Searching crystals that contain strontium for a given volume per atom

Which of these 13 crystals that contain strontium has a volume per atom of 24.2 Å³, within 0.9 Å³? We find out by calculating volume per atom for one candidate after another with PBE in VASP 6.6.1.

We already have the mean atomic mass for every candidate, listed below.

| candidate | mean atomic mass (u) |
|---|---|
| Sr2ZrSnO6 (I4/m) | 48.12 |
| KSrLaTeO6 (F-43m) | 48.92 |
| SrLaI4 (C2/c) | 122.36 |
| Ba2SrCaTi4O12 (I4/mmm) | 39.29 |
| Sr2ZnS3 (Pnma) | 56.13 |
| Sr2TiCrO6 (P4/mmm) | 37.11 |
| SrLiLaZr3O9 (P3m1) | 43.41 |
| SrPd4Pt (Cmmm) | 118.06 |
| RbSrCl3 (P4/mbm) | 55.89 |
| Sr2InFeSi2 (Pnma) | 67.01 |
| Sr2HfRuO6 (P4/mmm) | 55.08 |
| Ba2SrZr2SnO9 (P3m1) | 53.83 |
| SrAl4Co (Cmcm) | 42.41 |

In crystals that contain strontium, the trend from earlier results is that the volume per atom is mostly larger where the mean atomic mass is higher. We'll let that guide the choice.

1. Starting with Ba2SrZr2SnO9, the result is 14.8 Å³.
2. Too low. Next is Sr2InFeSi2, whose mean atomic mass is higher at 67.01 u, and it gives 24.3 Å³.

That's within the tolerance of the target, so we have found our crystal.